Which of 13 crystals of four elements has a formation energy of −2.5804 eV/atom within 0.0900 eV/atom? To answer this, candidates were calculated one after another using MACE-MPA-0 as implemented in MACE.

The following table lists, for each candidate, the mean nearest-neighbour distance established in earlier calculations.

```
candidate    structure  mean nearest-neighbour distance (Å)
Bi4SbIO4          C2/m                                 2.51
Zr2VRu3Si3        Amm2                                 2.53
Cs2InAuCl6      Pmn2_1                                 2.71
CdSi2GeO7           C2                                 1.72
Zr2Hf4P5C           Cm                                 2.48
TiSi2SnO8         P3m1                                 1.67
Y6AlGaN8          P3m1                                 2.06
Ga3SbAsP          P3m1                                 2.46
Ca2Mg4Bi3As         Cm                                 2.90
Sr2LaRuO6          R-3                                 2.14
Sr2BiSb2P         Imma                                 2.82
Sc3GaIn2N6          Cm                                 2.07
AlIn3P2N2         P3m1                                 2.22
```

For crystals of four elements, earlier calculations indicate that the formation energy is mostly higher where the mean nearest-neighbour distance is larger. This relation informed the order in which candidates were examined.

The first candidate is CdSi2GeO7, for which the formation energy comes out at −2.2757 eV/atom. This is too high, so a crystal with a smaller mean nearest-neighbour distance was chosen next: TiSi2SnO8, with a mean nearest-neighbour distance of 1.67 Å. It gives −2.6018 eV/atom. This crystal is therefore the one sought, and the search ends here.